Among 13 crystals that contain selenium, the search is for one with a density of 5.799 g/cm³ within 0.100 g/cm³, using PBEsol calculations in VASP, one candidate at a time. Known in advance, the mean atomic mass of the candidates is shown below.

| candidate | mean atomic mass (u) |
|---|---|
| Cd4Te2SeS (Cm) | 101.98 |
| Ge2BiSbTeSe4 (Cm) | 102.16 |
| Zn3Cd2HgSe6 (P3m1) | 91.28 |
| MgCdSe2 (Pmc2_1) | 73.66 |
| ZnH4SeN2 (P2_1) | 22.05 |
| Cr5FeTe3Se3 (P3m1) | 77.96 |
| YAgSeO (R3m) | 72.94 |
| Al2CuAgSe4 (I-4) | 67.66 |
| Zn3HgSe2S2 (Pmm2) | 77.35 |
| Cd2SeO (R-3m) | 79.95 |
| Zn2Hg3Se2S3 (Cm) | 98.67 |
| SnPbTeSe (P4/mmm) | 133.12 |
| VAlSe3 (R32) | 62.97 |

Among crystals that contain selenium, a higher mean atomic mass has mostly gone with a higher density in earlier results. The choice of candidates follows this trend.

For Zn2Hg3Se2S3, the first candidate, the density comes out as 6.818 g/cm³.

With the result too high, Zn3HgSe2S2 is chosen for its lower mean atomic mass of 77.35 u. It yields 5.773 g/cm³.

Thus the crystal being looked for is found after two runs.